Finding the thickness of a film with (100) faces that gives SiO2 (rutile) a chosen electron affinity

We want the thickness of a film with (100) faces at which SiO2 (rutile) has an electron affinity of 3.18 eV. A deviation of up to 0.01 eV is acceptable. The calculations use HSE06@PBE in GPAW. The crystal structures were relaxed beforehand with r2SCAN. Runs are available only at 6.3, 8.4, 10.5 and 12.6 Å.

We begin at 8.4 Å. The result is 3.27 eV. We are above the target. To learn the direction, a second run is needed. At 12.6 Å it gives 3.18 eV. With 3.18 eV at 12.6 Å, the target of 3.18 eV is met. The search ends after two runs.